**Volume per atom of Cs2O (P-3m1) as a function of biaxial strain in the plane normal to [001]**

This search looks for the biaxial strain in the plane normal to [001] at which the volume per atom of Cs2O (P-3m1) comes to 35.70 Å³, to within 0.10 Å³. PBE+D3(BJ) calculations, run in the unnamed plane-wave code. Only -1.98, -1.03, 0, +2.27, +2.37 and +3.43 % are open for calculation.

The first calculation, at 0 %, returns 34.23 Å³. Current result: too low. Because stretching a crystal usually gives it more volume, +2.37 % is the setting to try next. The run gives 35.24 Å³. The last two runs put the target at about +3.45 % on a straight line. The closest setting, +3.43 %, gives 35.65 Å³. This result is close enough to 35.70 Å³, and the search ends.

Runs so far, in the order they were carried out:

| strain (%) | volume per atom (Å³) |
|---|---|
| 0 | 34.23 |
| 2.37 | 35.24 |
| 3.43 | 35.65 |